For HfNbGe2O8 (C222), the aim is to locate the strain along [010] under uniaxial stress at which the density equals 5.85 g/cm³ within 0.01 g/cm³. The runs below were done with PBE in Quantum ESPRESSO 7.5. For this question the available runs cover -2.4, -1.2, 0, +1.2 and +2.4 % only.

The opening run is made at +1.2 % and comes out at 5.82 g/cm³. The value so far is too low, and since stretching a crystal usually lowers its density, the next setting to try is 0 %, which gives 5.85 g/cm³. This meets the target of 5.85 g/cm³ within the tolerance, and the search is complete.